# Adjusting pressure to set the volume per atom of SnSiO4 (P2_1/c)

The question was at which pressure the volume per atom of SnSiO4 (P2_1/c) reached 9.46 Å³, within 0.02 Å³. It was answered with PET-MAD-S 1.6 calculations in UPET 0.3.1. Runs were available for 0, 2, 4 and 8 GPa, and only for these.

At 0 GPa, the starting point, the result was 9.77 Å³. The value so far was too high. Because pressure lowers the volume per atom, the next run used 4 GPa, which gave 9.60 Å³. From the last two runs, a linear estimate placed the target near 7.3 GPa. Since 8 GPa was the closest available setting, it was used, giving 9.45 Å³. The result lay within the tolerance of the target, so no further runs were made.